Among 11 crystals that contain hafnium, we search for one with a formation energy of −1.22 eV/atom within 0.10 eV/atom, calculating each candidate separately with SevenNet-0 in SevenNet.

We start from the mean atomic mass, which is known for all candidates:

\begin{tabular}{lr}
\hline
candidate & mean atomic mass (u) \\
\hline
ZrHf2NbO8 (R3m) & 56 \\
ZrHf3S8 (Pmm2) & 74 \\
HfGeO4 (Pc) & 53 \\
ZrHfW4 (F-43m) & 168 \\
HfTiIr6 (Fm-3m) & 172 \\
HfTaIn2Si2 (P-3m1) & 108 \\
ZrHfNbN3 (Imm2) & 67 \\
Hf2N2O (P-3m1) & 80 \\
SrSc2HfO6 (P4/mmm) & 45 \\
HfNi2 (cubic Laves) & 99 \\
HfSnO4 (P2\_1/c) & 60 \\
\hline
\end{tabular}

To guide the choice, we use a trend from earlier results for crystals that contain hafnium: those with a higher mean atomic mass mostly have a higher formation energy.

1. Starting with HfTaIn2Si2, the calculation gives a formation energy of 0.16 eV/atom.
2. To bring the result down, the search picks a crystal with a lower mean atomic mass: ZrHf2NbO8 (56 u). It gives −3.16 eV/atom.
3. A straight line through the last two results puts the target at a mean atomic mass of about 86 u. Of the remaining candidates, Hf2N2O (80 u) comes nearest and gives −2.14 eV/atom.
4. The last two results, joined by a straight line, point to a mean atomic mass of about 102 u. Nearest among those left is HfNi2 (99 u), which yields −0.49 eV/atom.

In this exercise the search finds no crystal. The results so far, read with the guiding rule, narrow the mean atomic mass of the wanted crystal to the range from 80 u to 99 u. No untried candidate has a value in that range. The best result, −0.49 eV/atom, belongs to HfNi2.